The target is a volume per atom of 13.85 Å³ for Ru (hcp), within 0.04 Å³. The setting to vary is share of Ru replaced by Ir. Each run uses vdW-DF-C09 in SIESTA. The settings at which a calculation may be performed are restricted to 0, 25, 50, 75 and 100 %.

A first calculation at 100 % gives 14.26 Å³. The first value was too high. It came from a setting at the end of the range. Every other setting lies on the same side. We try 75 % and get 13.98 Å³. The value moved toward the target. It did not reach it. A run at 50 %, further in the same direction, gives 13.77 Å³. The available settings cannot reach 13.85 Å³. The target lies between the results of the neighbours 50 % and 75 %. Each result is outside the tolerance. The nearer one belongs to 50 %: 13.77 Å³. On a straight line, the target would be reached at about 60 %.